Which of 12 crystals of four elements has a shear modulus of 58.00 GPa, within 2.00 GPa? The shear modulus is calculated with revPBE+D3(BJ) in CP2K, one candidate at a time. Each candidate's formation energy is known from earlier calculations and appears in the following table.

```
candidate    structure  formation energy (eV/atom)
Cd2HgTe2Se       I-4m2                       -0.35
SrHgPBr           Pmm2                       -0.90
Mg2GeSnO6           R3                       -2.00
Si3Ge2PbC2        P3m1                        0.57
CsLiBrCl        P4/nmm                       -2.01
Cd2HgSe2S        I-4m2                       -0.46
Si3Ge2SnC2        P3m1                        0.43
Cs2Li2BrCl3      P-4m2                       -2.05
Cs2Li2Br3Cl       P4mm                       -1.97
Zn2Hg2SeS3        P3m1                       -0.49
Cd3Hg2SeS4         R3m                       -0.50
Zn2Cd3SeS4         R3m                       -0.72
```

Within crystals of four elements, formation energy and shear modulus mostly rise together in earlier results, with a higher formation energy giving a higher shear modulus. This guides which candidate comes next.

The first candidate is SrHgPBr, and its shear modulus comes out as 10.42 GPa. The result is too low. Next is Si3Ge2SnC2, whose formation energy is higher at 0.43 eV/atom, and it gives 58.85 GPa. This crystal meets the target within the tolerance, which ends the search.